**Finding the biaxial strain in its plane that gives SnO (single layer) a target minimum optical phonon frequency**

Which biaxial strain in its plane brings the minimum optical phonon frequency of SnO (single layer) to 95.36 cm⁻¹, within 0.40 cm⁻¹? The answer is sought with SevenNet-l3i5 in SevenNet. Calculations are available only at the following settings: -2, -1, 0, +1 and +2 %.

A first calculation at 0 % yields 91.84 cm⁻¹.
The value is below the target, but the direction is not yet known, so we try -1 %. This gives 93.81 cm⁻¹.
The last two runs, joined by a straight line, point to about -1.8 %. The run at -2 %, the nearest setting, gives 95.40 cm⁻¹.
The result is close enough to the target of 95.36 cm⁻¹, and the search stops here.